Finding the biaxial strain in the (001) plane at which Ge3SnSe2S2 (Pm) reaches the wanted in-plane stress

At what biaxial strain in the (001) plane does the in-plane stress of Ge3SnSe2S2 (Pm) come to 0.63 GPa, within 0.10 GPa? The runs below, done with rev-vdW-DF2 in VASP, answer this. I should say that runs are possible at -1.6, -0.8, +0.8 and +1.6 % and at nothing in between.

Starting at −1.6 %, the result was −1.51 GPa. The value so far is too low. Since more stretching needs more tensile stress, the next setting belongs on the side that corrects this, so I tried +0.8 %, which gives 0.69 GPa.

That meets the target within the tolerance, so there was no need to go further. In all, the search used two runs. Interpolating between the runs, exactly 0.63 GPa would be reached at about +0.735 %.